**Search over biaxial strain in the (10-10) plane for the density of Si (P6_3/mmc)**

Search over biaxial strain in the (10-10) plane for Si (P6_3/mmc). Target density: 2.425 g/cm³ ± 0.010 g/cm³. Method r2SCAN, program VASP 6.6.1. The available settings are -3, -1.5, 0, +1.5 and +3 %, and no others can be run.

At 0 % the result is 2.318 g/cm³.

Current result: too low. Because stretching a crystal usually lowers its density, -3 % is the setting to try next. The run gives 2.429 g/cm³.

Close enough to the target of 2.425 g/cm³. Search finished.

For exactly 2.425 g/cm³, interpolation gives about -2.89 %.